The task is to pick, from 13 crystals that contain lead, a crystal with a formation energy of -0.42 eV/atom within 0.10 eV/atom. We calculate the formation energy with LDA in VASP, one candidate at a time. Earlier calculations provide the volume per atom of each candidate, and we list these values here.

```
candidate,volume per atom (Å³)
Si2SnPb (P3m1),27.54
TiPbSO2 (P4/mmm),14.70
PbS (zinc blende),34.04
CaPt3PbO8 (R3m),13.47
ZrTi2Pb3O9 (P4/mmm),12.53
Zr2TiSnPb4O12 (I4mm),13.36
CaRu2PbO6 (I-42m),11.41
Na3Pb2 (C2/m),28.57
SiGePb2O8 (Pm),10.98
HgPbS2 (R3m),28.82
GeSn2Pb2 (Imm2),34.14
Ru3PbO8 (Cmmm),11.04
Pd8Ge4SnPb3 (Cm),17.60
```

In earlier results for crystals that contain lead, the volume per atom and the formation energy mostly rise together, those with a larger volume per atom having a higher formation energy. We follow this trend in choosing. The search opens with GeSn2Pb2, whose formation energy is 0.19 eV/atom. This is too high, so we turn to a crystal with a smaller volume per atom: HgPbS2, with 28.82 Å³. It gives -0.26 eV/atom. A linear estimate from the last two results suggests a volume per atom near 26.93 Å³. The closest remaining candidate is Si2SnPb, at 27.54 Å³, which yields 0.31 eV/atom. With Si2SnPb the result moved away from the target, so the volume per atom does not account for everything. Since the result is too high, we move to Pd8Ge4SnPb3, whose volume per atom of 17.60 Å³ is smaller. Its result is -0.42 eV/atom. This is the crystal that was sought, so the search ends here.